At which biaxial strain in the (001) plane does the volume per atom of NbWAsP3 (Cm) reach 16.55 Å³, within 0.03 Å³? We answer this with rev-vdW-DF2 calculations in CP2K. The available runs cover -1.2, 0, +1.2 and +2.4 %, and no other settings.

The first run, at -1.2 %, gives 15.87 Å³. The current value is too low. We know that stretching a crystal usually gives it more volume. That points to +1.2 % as the next setting, and it gives 16.33 Å³.

From a straight line through the last two points, the target should lie near +2.3 %. The closest setting we can use is +2.4 %, and there the result is 16.54 Å³. That is close enough to the target of 16.55 Å³, and we stop after three runs.